**Screening crystals that contain indium for a target estimated Vickers hardness**

Among 14 crystals that contain indium, a crystal is sought whose estimated Vickers hardness lies within 0.10 GPa of 7.74 GPa. The estimated Vickers hardness is obtained candidate by candidate from PET-OMat-S calculations in UPET 0.3.1. For each candidate, the mean nearest-neighbour distance has been determined in earlier calculations. These values are as follows.

| candidate | structure | mean nearest-neighbour distance (Å) |
|---|---|---|
| Al3Ga2InSb6 | P3m1 | 2.7147 |
| AlGaInAs3 | Cc | 2.5107 |
| In4SbAsP2 | I-42m | 2.6444 |
| GaIn2Sb3 | Imm2 | 2.7561 |
| Al2InAsN2 | P3m1 | 2.0643 |
| AlIn2AsP2 | I-4m2 | 2.5118 |
| Ga3In3As5P | Pmm2 | 2.5216 |
| Al2InBAs4 | P3m1 | 2.3710 |
| In7As6P | R3 | 2.6470 |
| In3Sb2P | P3m1 | 2.7254 |
| Ga3In4AsP6 | R3m | 2.4796 |
| Ga4In2As3P3 | P1 | 2.4478 |
| Ga3InP4 | P3m1 | 2.4079 |
| In4As2PN | Cm | 2.4169 |

For crystals that contain indium, a larger mean nearest-neighbour distance has mostly been accompanied by a lower estimated Vickers hardness in earlier results. This relation is used to direct the search.

The first candidate is Ga4In2As3P3, whose estimated Vickers hardness comes out as 5.45 GPa. Since the value falls short of the target, the next candidate was chosen with a smaller mean nearest-neighbour distance. This is Al2InAsN2, at 2.0643 Å, and the result was 7.71 GPa. This identifies the crystal sought, and no further candidates need to be examined.